The goal is a minimum direct gap of 5.818 eV for Na2LaYO4 (C2/m), within 0.006 eV. We look for the strain along [100] under uniaxial stress that gives it. The runs use HSE06@PBE in GPAW. The atoms were not relaxed in these runs. That step had been done before, with r2SCAN. The catch is that runs exist for -3, -2, -1 and 0 % and for nothing in between.

The search begins at 0 %, which gives 5.696 eV. At the extreme setting used first, the computed value is too low. The remaining settings lie on a single side, and −1 % is taken next. It gives 5.739 eV.

Draw a straight line through the last two runs. It hits the target at about −2.8 %. The nearest setting we can use is −3 %, and it gives 5.818 eV. This meets the target 5.818 eV within the tolerance. No more runs are needed.